In this exercise, the electron affinity of 12 films that contain arsenic is calculated one at a time with HSE06@PBE in GPAW 26.7.0 until one comes within 0.04 eV of 3.65 eV. Before these calculations, the structures had been relaxed with another method, LDA. Before starting, look at the band gap of the candidates, which earlier calculations provide:

```json
[
  {"candidate": "AlGa2In2As5(010)", "crystal structure": "Cm", "film": "8.2 Å", "band gap (eV)": 1.67},
  {"candidate": "LiAsO3(11-20)", "crystal structure": "R-3", "film": "9.6 Å", "band gap (eV)": 4.78},
  {"candidate": "AlIn3As4(010)", "crystal structure": "Cm", "film": "4.2 Å", "band gap (eV)": 2.19},
  {"candidate": "Al2In2As3P(010)", "crystal structure": "Cm", "film": "6.1 Å", "band gap (eV)": 0.97},
  {"candidate": "Ga3As2N(10-10)", "crystal structure": "–", "film": "10 Å, N at the surface", "band gap (eV)": 0.61},
  {"candidate": "AlAs(10-10)", "crystal structure": "–", "film": "14 Å, As at the surface", "band gap (eV)": 2.14},
  {"candidate": "Ga2SbAs(110)", "crystal structure": "–", "film": "9 Å, As at the surface", "band gap (eV)": 1.13},
  {"candidate": "Ga3AlAs4(010)", "crystal structure": "Cm", "film": "9.9 Å", "band gap (eV)": 1.91},
  {"candidate": "Ga2AsP(11-20)", "crystal structure": "R3m", "film": "9.7 Å", "band gap (eV)": 1.40},
  {"candidate": "GaAs(10-10)", "crystal structure": "wurtzite", "film": "10.3 Å", "band gap (eV)": 1.67},
  {"candidate": "Al2AsP(11-20)", "crystal structure": "P3m1", "film": "3.9 Å", "band gap (eV)": 2.87},
  {"candidate": "Ga2InAs3(010)", "crystal structure": "Imm2", "film": "18.3 Å", "band gap (eV)": 1.23}
]
```

The choice is guided by earlier results for films that contain arsenic, where a smaller electron affinity is mostly found together with a larger band gap. As a first candidate, Ga2SbAs(110) gives 3.83 eV. The result is too high, so the search moves to a larger band gap. For AlGa2In2As5(010), with 1.67 eV, the value is 3.71 eV. Taking a straight line through the last two points, the target falls at a band gap of about 1.94 eV. Nearest among the rest is Ga3AlAs4(010) at 1.91 eV, giving 3.65 eV. This crystal matches the target of 3.65 eV within the tolerance, so it is the one we were looking for.